Here is the question. At which share of P replaced by Bi does the formation energy of PtP2 (Pa-3) reach −0.4090 eV/atom, within 0.0300 eV/atom? We answer it with PET-OMat-S calculations in UPET 0.3.1. There are runs at 0, 25, 62.5, 75 and 100 %. Those are the only settings we can use.

We start at 0 %. The result is −0.7014 eV/atom. At the extreme setting used first, the computed value is too low. The remaining settings lie on a single side, and 25 % is taken next. It gives −0.3959 eV/atom. This is close enough to −0.4090 eV/atom. We are done, after two runs. An interpolation between the runs puts exactly −0.4090 eV/atom at roughly 23.9 %.